Runs with PBEsol in Quantum ESPRESSO are used to find the share of Cd replaced by Zn at which Cd3Br4F2 (I4/mmm) reaches a volume per atom of 29.7 Å³. A deviation of up to 0.2 Å³ is accepted. Calculations are available only at 0, 33.3, 66.7 and 100 %.

At 100 %, the first run gives 23.8 Å³. A value that is too low came from the first run. That run used a setting at the end of the range. The remaining candidates all lie on one side. 66.7 % comes next. The result is 24.3 Å³. The direction is right, the step too short. The next setting is 33.3 %. It yields 29.2 Å³. Further in the same direction lies 0 %. The run there gives 29.7 Å³. The tolerance is met. The search took four runs in total.